Our question is simple to state: what pressure brings the lattice parameter c of HfAu2 (I4/mmm) to 8.6343 Å, to within 0.0080 Å? Calculations with r2SCAN in VASP 6.6.1 will tell us. Runs are available at 0, 2, 4 and 8 GPa and at no other settings.

Starting at 0 GPa, the calculation returns 8.7005 Å. The value so far is too high. We know that pressure usually shortens the lattice parameters, so the next setting to try is 2 GPa. It gives 8.6783 Å.

The last step went the right way but not far enough, so we go further, to 4 GPa. This gives 8.6568 Å. A straight line through the last two runs reaches the target at about 6.1 GPa. The nearest available setting is 8 GPa, which gives 8.6166 Å. This search does not succeed. The neighbouring settings 4 GPa and 8 GPa give results on either side of the target of 8.6343 Å, but both are outside the tolerance. The closer result belongs to 8 GPa, at 8.6166 Å. Joining the two results with a straight line, we would expect the target at about 6.2 GPa.